We determine, with PBE in FLEUR, the biaxial strain in the (001) plane at which ReW2 (Fmmm) attains a Fermi velocity of 6.521 ×10⁵ m/s to within 0.020 ×10⁵ m/s. Geometries come from an earlier relaxation with PBEsol. Calculations are available only at -1, 0, +1 and +2 %.

The run at 0 % returns 6.768 ×10⁵ m/s. Since the result is too high and a single run fixes no direction, +2 % is tried next and gives 6.509 ×10⁵ m/s. This satisfies the tolerance, and the search is complete after two runs. Interpolation between the runs places exactly 6.521 ×10⁵ m/s at about +1.91 %.